For Ga2O3 (C2/m), which strain along [001] under uniaxial stress gives a transverse strain of 0.27 %? Within 0.05 % is close enough. Calculations with PBEsol in VASP will tell. Bear in mind that the runs are limited to -1.5, -0.75, +0.75 and +1.5 %.

A first calculation at -1.5 % gives 0.51 %.

So far the value is too high. Since a crystal that is stretched in one direction usually shrinks across it, the search moves to +0.75 %. The result is -0.25 %.

A straight line through the last two runs reaches the target at about -0.79 %. The nearest setting available is -0.75 %. It gives 0.26 %.

That lies within the tolerance. The search is complete after three runs.

Here are all the runs from this section, listed in the order they were made.

| strain (%) | transverse strain (%) |
|---|---|
| -1.5 | 0.51 |
| 0.75 | -0.25 |
| -0.75 | 0.26 |